Which of these 11 crystals of space group Pnma has a net spin moment per atom of 2.93 μB, within 0.10 μB? The net spin moment per atom is calculated for one candidate at a time with PBE+U in VASP. From earlier calculations, we already know the volume per atom of every candidate. The table lists them.

\begin{tabular}{lr}
\hline
candidate & volume per atom (Å³) \\
\hline
GdAgRh & 20.7 \\
Eu2YMn & 33.0 \\
Na2VO3 & 12.8 \\
Eu2AlGe3 & 25.1 \\
CsVO2F2 & 21.9 \\
RbFeCu2O3 & 17.3 \\
SrGd2O4 & 15.6 \\
CoPO4 & 11.7 \\
GdCoSn & 20.6 \\
KCoAg2O3 & 18.6 \\
Eu2ReB2 & 21.7 \\
\hline
\end{tabular}

Among crystals of space group Pnma, a larger volume per atom has mostly gone with a larger net spin moment per atom in earlier results. That guides the choice here. First up is GdCoSn, with a net spin moment per atom of 2.38 μB. The result is too low. We move to Eu2ReB2, whose volume per atom is larger at 21.7 Å³, and get 2.89 μB. That fits the target of 2.93 μB. The crystal is found after two runs.